### Screening zirconium-doped crystals for a target change in volume per atom

There are 13 zirconium-doped crystals to choose from. The aim is a change in volume per atom of 2.854 %, within 0.100 %. Candidates are calculated one after the other with PET-MAD-S 1.6 in UPET 0.3.1. The table below gives the distance to the site's neighbours for each candidate. These values come from earlier calculations.

| candidate | crystal structure | defect | mean distance to neighbours (Å) |
|---|---|---|---|
| HfTi2N3 | P-3m1 | Zr-doped, cell of 24 atoms | 2.24 |
| WN | WC type | Zr-doped, cell of 36 atoms | 2.27 |
| CaCu5 | P6/mmm | Zr-doped, cell of 36 atoms | 3.06 |
| NaGa4 | I4/mmm | Zr-doped, cell of 25 atoms | 3.39 |
| TiSi2 | Cmcm | Zr-doped, cell of 30 atoms | 2.73 |
| Sc2AlIn3N6 | P3m1 | Zr-doped, cell of 36 atoms | 2.22 |
| Ti3VSi4 | Pmmm | Zr-doped, cell of 32 atoms | 2.85 |
| LuCu5 | I-4m2 | Zr-doped, −2% biaxial strain in the (001) plane, cell of 24 atoms | 2.85 |
| Ta | bcc | Zr-doped, cell of 32 atoms | 2.92 |
| Hf2Au | I4/mmm | Zr-doped, −0.75% biaxial strain in the (001) plane, cell of 27 atoms | 3.08 |
| BaSr2Ti3O9 | P-3m1 | Zr-doped, cell of 30 atoms | 2.07 |
| TaC | rock salt | Zr-doped, cell of 54 atoms | 2.29 |
| TiN | rock salt | Zr-doped, cell of 32 atoms | 2.19 |

We use a rule from earlier results for zirconium-doped crystals. In these crystals, the change in volume per atom mostly falls as the distance to the site's neighbours rises. So a larger distance to the site's neighbours points to a smaller change in volume per atom.

1. The first crystal tried is Zr-doped Ti3VSi4. The result is 1.780 %.
2. The value lies below the target. So the next candidate should have a smaller distance to the site's neighbours. We take Zr-doped TaC, whose distance to the site's neighbours is 2.29 Å. The result is 0.613 %.
3. With Zr-doped TaC, the value moved the wrong way. The rule of thumb does not hold here. The distance to the site's neighbours alone does not decide the result. We continue. Since the result is too low, the next candidate has a smaller distance to the site's neighbours. It is Zr-doped BaSr2Ti3O9, whose distance to the site's neighbours is 2.07 Å. The calculation gives 2.924 %.

This value is close enough to 2.854 %. The search is complete after three runs.